For ZrRu (CsCl type), the pressure giving a volume per atom of 17.33 Å³ (within 0.04 Å³) is determined by a series of PET-OMat-S runs in UPET. Calculations are available for 0, 2, 4 and 8 GPa only.

A first run at 0 GPa gives 17.50 Å³. So far the value is too high. 2 GPa is tried next, since pressure lowers the volume per atom. It gives 17.31 Å³. This is within the tolerance, and the search is ended. Interpolation between the runs places exactly 17.33 Å³ at about 1.79 GPa.